Finding the pressure that gives LiNb2HO6 (R3) the wanted density

Question: at which pressure does LiNb2HO6 (R3) reach a density of 5.060 g/cm³, to within 0.009 g/cm³? The answer comes from PBEsol calculations run in VASP. We only have calculations at 0, 1.5, 3 and 6 GPa, so those are the settings to choose from.

The first run, at 0 GPa, gives 5.009 g/cm³.

So far the result is too low. We know that pressure raises the density, so the search moves to 3 GPa. That run gives 5.102 g/cm³.

Drawing a straight line through the last two results puts the target near 1.6 GPa. The nearest setting we can use is 1.5 GPa, with a result of 5.055 g/cm³.

That result is within the tolerance, which ends the search.